## Search over thickness of a film with (110) faces for the target ionisation energy of GaSb (zinc blende)

The question is which thickness of a film with (110) faces gives GaSb (zinc blende) an ionisation energy of 4.495 eV, within 0.006 eV. It was answered by calculations with PBE in VASP 6.6.1. Calculations are available only at the following settings: 6.6, 8.8, 11 and 13.2 Å.

Starting from 8.8 Å, the first result is 4.531 eV. The value is above the target. With only one point the direction is not yet known, so we tried 11 Å next and got 4.495 eV. The search is finished: the result lies within the tolerance, reached in two runs.